### Adjusting the biaxial strain in the (001) plane to give CuPtSn2 (Pnnm) a chosen mean nearest-neighbour distance

The aim is a mean nearest-neighbour distance of 2.594 Å for CuPtSn2 (Pnnm), within 0.004 Å, by changing the biaxial strain in the (001) plane. Each setting was calculated with PET-OMAD-S, using UPET. One thing to be aware of is that the setting cannot be varied freely. Runs are possible at -3, -1.5, 0, +1.5 and +3 % and at no other values.

The first run, at 0 %, gives 2.632 Å. The current result is too high, and stretching a crystal usually moves its atoms apart. Putting those two together, the next setting to try was −1.5 %. It gave 2.612 Å. The last two points, joined by a straight line, hit the target at about −2.9 %. The nearest setting to that is −3 %, which comes out at 2.593 Å. That is close enough to 2.594 Å, so no further runs were needed.